# Search for the biaxial strain in its plane that gives PtS2 (single layer) a target film height

At which biaxial strain in its plane does the film height of PtS2 (single layer) come to 2.325 Å, within 0.007 Å? Calculations with r2SCAN, run in VASP, are used to answer this. No settings other than 0, +1, +2 and +4 % are available for runs.

First, 0 % is tried, giving 2.479 Å. An extreme setting was used first and produced a result above the target. Only one side of the range is left to search. +1 % gave 2.441 Å.

A straight line through the last two runs reaches the target at about +4.1 %. The nearest available setting, +4 %, gives 2.330 Å. This is within the tolerance of the target, and the search ends.